### Dependence of the density of states near the Fermi level of Fe (bcc) on thickness of a film with (001) faces

We sought the thickness of a film with (001) faces at which the density of states near the Fermi level of Fe (bcc) reaches 1.110 states/eV per atom within 0.009 states/eV per atom, using PBE calculations in GPAW 26.7.0. Calculations are available only at the following settings: 5.7, 9.9, 14.2 and 18.5 Å.

An initial calculation at 9.9 Å yields 1.133 states/eV per atom. This is too high, and since the direction of change is not yet known, a second run was made at 14.2 Å. It gives 1.110 states/eV per atom. This lies within the tolerance of the target value, and the search therefore stops here.